This search looked for the biaxial strain in the (001) plane at which Si2GeN4 (P2_1/m) had an effective hole mass of 1.102 mₑ, within 0.004 mₑ. All runs used vdW-DF in SIESTA. The crystal structures had been relaxed beforehand with LDA. Runs could be carried out only at -1, 0, +1 and +2 %.

The search began with a run at −1 % and a result of 1.171 mₑ. The opening run sat at one end of the range of settings, and its result was too high. That left settings on one side only, and the run at 0 % that followed gave 1.134 mₑ.

From the last two runs, a linear estimate placed the target near +0.9 %. We used the closest available setting, +1 %, and obtained 1.101 mₑ. The value fell within the tolerance around the target of 1.102 mₑ, which ended the search.